## A survey of crystals of space group Pm that contain phosphorus in pursuit of a target density

Here, 14 crystals of space group Pm that contain phosphorus are candidates for a density of 4.81 g/cm³, with a tolerance of 0.07 g/cm³. Their densities are calculated singly with PET-OMAD-S, run in UPET 0.3.1, until one fits. As a guide, the following table gives the mean atomic mass of each crystal, already known.

```
candidate       mean atomic mass (u)
B12BiSb2As3P6                   41.4
In8As3P5                        81.1
Al10Sb3As2P5                    47.0
GaInAsP                         72.6
Al3GaSbAs2P                     56.7
Ag6AsPS8                        63.1
In4SbAs2P                       95.2
TaNbSbPS2                       81.8
Ga8As7P                         69.6
Al5In3Sb3As2P3                  68.0
AlGa2InAs3P                     67.1
Si3Sn3P8                        49.2
AlIn7Sb3As2P3                   89.9
SiGeSn4P8                       58.8
```

Previous results for crystals of space group Pm that contain phosphorus reveal that the mean atomic mass and the density tend to rise together, those with a higher mean atomic mass mostly having a higher density. This helps to narrow the search.

1. Calculated first, GaInAsP has a density of 5.03 g/cm³.
2. Too high, then. Moving to a lower mean atomic mass leads to Ga8As7P (69.6 u), for which the calculation returns 5.17 g/cm³.
3. With Ga8As7P, the value moved in the wrong direction, a reminder that the mean atomic mass is only a rough guide. The search proceeds. Since the value is too high, the next candidate should have a lower mean atomic mass. AlGa2InAs3P, with 67.1 u, gives 4.77 g/cm³.

This is the crystal the search was meant to find, and it took three runs to reach it.